Calculations with PET-MAD-S 1.6 in UPET 0.3.1 are used to find the strain along [0001] under uniaxial stress at which the density of Ta2NbC3 (P-6m2) equals 10.66 g/cm³ to within 0.01 g/cm³. Only the settings -3, -2, -1 and 0 % were available for the runs.

Starting at 0 %, the calculation gives 10.41 g/cm³. It is known that stretching a crystal usually lowers its density. With the present value too low, the next run therefore uses -1 %, which yields 10.50 g/cm³.

The last two runs, joined by a straight line, place the target at about -2.8 %. At -3 %, the nearest setting to that, the result is 10.66 g/cm³. Here the tolerance is met, and the search stops after three runs in total.